Search over 10 crystals of space group Pm for an effective electron mass of 0.103 mₑ within 0.020 mₑ. Method: PBE+D3(BJ) in GPAW, one candidate per run. Minimum direct gap for each candidate, from earlier calculations:

```
candidate      minimum direct gap (eV)
ZrHfSeS5                          0.92
ScSb3Te5Se                        0.48
TaReS4                            1.37
Bi2Sb2Te2Se3S                     0.54
Bi3SbTe3Se3                       0.33
ZrHf3Se2S6                        0.66
PtSnSeS3                          0.84
W2Mo2Se3S5                        1.25
Mo4Te3Se2S3                       0.91
Ta2Re2Se3S5                       1.24
```

Among crystals of space group Pm, a larger minimum direct gap has mostly gone with a larger effective electron mass in earlier results, and the choice follows this.

Mo4Te3Se2S3 comes first and yields 0.548 mₑ.

The result is too high. Bi3SbTe3Se3, with the smaller minimum direct gap of 0.33 eV, follows and gives 0.114 mₑ.

This is the crystal sought. The search took two runs.